The question is which of 10 crystals that contain cadmium reaches a Young's modulus of 129.9 GPa, within 4.0 GPa. I compute the candidates one by one with MACE-MPA-0 in MACE 0.3.16. I list below the formation energy of each candidate, as known from earlier calculations.

```
candidate     structure  formation energy (eV/atom)
MgZnCd2O4         P-4m2                      -1.631
Mg2ZnCdS4            Pm                      -1.068
GaCd2AgO4          Ama2                      -1.192
Zn2Cd2GeSnO8       Pmm2                      -1.525
HfCdB2O6            R-3                      -2.692
CdSiH2O4             Pm                      -1.698
Mn5CdS           P4/mmm                       0.134
Mg3CdTe3Se         Pmm2                      -0.856
CdBi2O6          Pmn2_1                      -0.959
MgZn3Cd4O8           P1                      -1.490
```

I chose candidates with this in mind: among crystals that contain cadmium, earlier results show that the Young's modulus is mostly lower where the formation energy is higher.

MgZn3Cd4O8 comes first, and its Young's modulus is 77.4 GPa.

The result is too low. I move to a lower formation energy and try HfCdB2O6 (-2.692 eV/atom), which gives 147.3 GPa.

That is too high, so I take a crystal with a higher formation energy next: CdSiH2O4, with -1.698 eV/atom. It gives 164.8 GPa.

The result for CdSiH2O4 moved away from the target, against the rule of thumb, so the formation energy is not all that counts. I continue the search. To bring the value down, I pick Zn2Cd2GeSnO8, with a higher formation energy (-1.525 eV/atom), and get 127.3 GPa.

It matches the target of 129.9 GPa, so the search ends with this crystal.